The question for MoN (P6_3/mmc) is which biaxial strain in the (0001) plane puts its volume per atom at 9.92 Å³, allowing 0.02 Å³ either way. We find out with PET-OMAD-S calculations in UPET. The settings available for the runs were -1.6, -0.8, 0, +0.8 and +1.6 %, and no others.

The first run, at 0 %, gives 9.81 Å³.

The value so far is too low. Since stretching a crystal usually gives it more volume, the next setting should lie on the side that corrects this, so we try +0.8 %, which gives 9.92 Å³. That is close enough to the target of 9.92 Å³, and the search stops after two runs.